# Search among crystals that contain fluorine for a given formation energy

The question is which of 13 crystals that contain fluorine reaches a formation energy of -2.1727 eV/atom, with a tolerance of 0.0800 eV/atom. Candidates are calculated individually with rev-vdW-DF2 in VASP 6.6.1. The table lists the volume per atom of each candidate, taken from earlier calculations.

| candidate | volume per atom (Å³) |
|---|---|
| SiSnTe2F2 (Pmn2_1) | 26.755 |
| ScAuH2F2 (R3m) | 13.592 |
| Al2SbF (P-6m2) | 19.777 |
| ScInH2F2 (R3m) | 15.680 |
| PTeF (P-6m2) | 18.934 |
| Ni2As3P2F3 (Cm) | 19.455 |
| Na2Co3F8 (R-3m) | 13.056 |
| AgBiNF (P3m1) | 18.688 |
| GeSnI2F2 (R-3m) | 25.096 |
| AgF2 (Pbca) | 14.044 |
| Sn4AsClF4 (Cm) | 21.204 |
| Li2Co3F8 (R-3m) | 11.532 |
| MgSnF4 (Pmn2_1) | 12.808 |

To steer the search, the trend from earlier results for crystals that contain fluorine is used. Where the volume per atom is larger, the formation energy is mostly higher as well.

The search starts with GeSnI2F2, which gives -1.2728 eV/atom. The result is too high, so the next candidate has a smaller volume per atom: Ni2As3P2F3, at 19.455 Å³. It gives -0.6764 eV/atom. The result for Ni2As3P2F3 moved away from the target, against the rule of thumb, so volume per atom alone does not decide the outcome. The search continues. To bring the value down, Li2Co3F8 is calculated next, with a smaller volume per atom of 11.532 Å³. It yields -2.1208 eV/atom. The result matches the target of -2.1727 eV/atom within the tolerance, so this crystal is the one sought.